Looking among crystals of space group I-4m2 for one with a given elastic constant C33

To find a crystal among 11 crystals of space group I-4m2 with an elastic constant C33 of 97 GPa (within 20 GPa), I calculated candidates one at a time using SevenNet-l3i5 in SevenNet. For each candidate, the formation energy is available from earlier calculations:

| candidate | formation energy (eV/atom) |
|---|---|
| ZrHf2NbN4 | −1.5769 |
| Zr2HfTiN4 | −1.7128 |
| LaSiGe | −0.6835 |
| ZrHfSiGeO8 | −2.8369 |
| Ti4PC | −0.6130 |
| Ta2Mo2CN | −0.4218 |
| AlCuAg2 | −0.0626 |
| ZrSi2SnO8 | −2.5683 |
| LuNbSiGeO8 | −2.5980 |
| LuTaSi2O8 | −2.9863 |
| HfCoNiSi2 | −0.7666 |

Going by earlier results for crystals of space group I-4m2, those with a higher formation energy mostly have a lower elastic constant C33. This guides which one to try. For LuNbSiGeO8, the first candidate, the calculation gives 415 GPa. To bring the value down, Ta2Mo2CN is next, as its formation energy is higher (−0.4218 eV/atom). The result is 284 GPa. Too high. Moving to a higher formation energy, the next candidate is AlCuAg2 at −0.0626 eV/atom, giving 116 GPa. With that, the search is over, since this crystal meets the target within tolerance.